**Screening crystals that contain aluminium by volume per atom**

We search 16 crystals that contain aluminium for one with a volume per atom of 32.3 Å³, within 0.6 Å³. One candidate at a time is calculated with PBEsol in CP2K.

The mean atomic mass is known for all candidates and is given below.

```
candidate     structure  mean atomic mass (u)
AlAg               R-3m                 67.43
Ti2TaNbAl8           Cm                 48.79
AlIn2P3            P3m1                 58.26
Al5CuIr              Cm                 55.81
TiNbAl2          P4/mmm                 48.68
Al2InAsP2         I-4m2                 50.94
InAlN2             R-3m                 42.45
Al5BN6             P3m1                 19.15
LaAlO3           I4/mcm                 42.78
AlGaIn2Sb4         P3m1                101.67
CaAl2       cubic Laves                 31.35
Al6SbAs3P2         P3m1                 47.53
AlMo2            I4/mmm                 72.96
Cr2Al            I4/mmm                 43.66
TiAlCo4           F-43m                 51.76
SrAlGe            P-6m2                 62.41
```

Among crystals that contain aluminium, a higher mean atomic mass mostly goes with a larger volume per atom, as earlier results show. We use this to choose among the candidates.

The first calculation is for Al2InAsP2 and gives 23.2 Å³. Too low. Following the rule of thumb, we pick AlMo2, with a higher mean atomic mass of 72.96 u. The result is 15.4 Å³. Against the expected tendency, AlMo2 moved the result away from the target. The mean atomic mass alone does not determine the outcome. The search goes on. To raise the result, we choose a higher mean atomic mass. The candidate AlGaIn2Sb4 (101.67 u) gives 32.6 Å³. This result is within the tolerance, so this is the crystal being sought.